Among 10 crystals of space group P2/m that contain platinum, one is sought whose lattice parameter b equals 2.7284 Å within 0.0100 Å. Each candidate is calculated in turn with SevenNet-0 in SevenNet 0.13.0.

The mean atomic mass of each candidate is already known and is listed in the table below.

| candidate | mean atomic mass (u) |
|---|---|
| Mn5Pd3Pt2 | 98 |
| MnFeNiPt | 91 |
| CoNi2Pt | 93 |
| Au2PdPt | 174 |
| Ni2PdPt | 105 |
| Fe4Ni5Pt | 71 |
| FeCoNiPt | 92 |
| Cu5Pt3 | 113 |
| FeNiPtIr | 125 |
| FeNi2Pt | 92 |

Earlier results for crystals of space group P2/m that contain platinum indicate that the mean atomic mass and the lattice parameter b mostly rise together. Candidates with a higher mean atomic mass are therefore expected to have a larger lattice parameter b. Starting with FeNi2Pt, the search obtains a lattice parameter b of 2.6581 Å. Since the result is below the target, a crystal with a higher mean atomic mass is chosen next. This is Ni2PdPt, whose mean atomic mass is 105 u, and its result is 2.7062 Å. A linear estimate from the last two results suggests a mean atomic mass of roughly 111 u. The closest remaining candidate is Cu5Pt3 (113 u), which yields 2.7239 Å. That result is within the tolerance, so this is the crystal that was sought.